Using PET-OMat-S in UPET, I calculate the lattice parameter a of 10 crystals of space group I-42m that contain arsenic one at a time until one gives 6.2464 Å within 0.0700 Å.

For all candidates, the mean atomic mass is known in advance:

| candidate | mean atomic mass (u) |
|---|---|
| Na4ZnHg3As4 | 88.2 |
| Al4As3P | 45.5 |
| Al2GaAsN4 | 31.8 |
| GaAl3As4 | 56.3 |
| Ga2CdSiAs4 | 72.5 |
| Ga4SbAs3 | 78.2 |
| In4As3P | 89.4 |
| In2SbAs | 106.6 |
| In2CdSnAs4 | 95.1 |
| B4AsP3 | 26.4 |

Earlier results for crystals of space group I-42m that contain arsenic show that those with a higher mean atomic mass mostly have a larger lattice parameter a. I used this to choose among the candidates.

1. My first calculation is for In2SbAs and gives 6.4156 Å.
2. The result is too high. I move to a lower mean atomic mass and try In2CdSnAs4 (95.1 u), which gives 6.2103 Å.

This is the crystal I was looking for.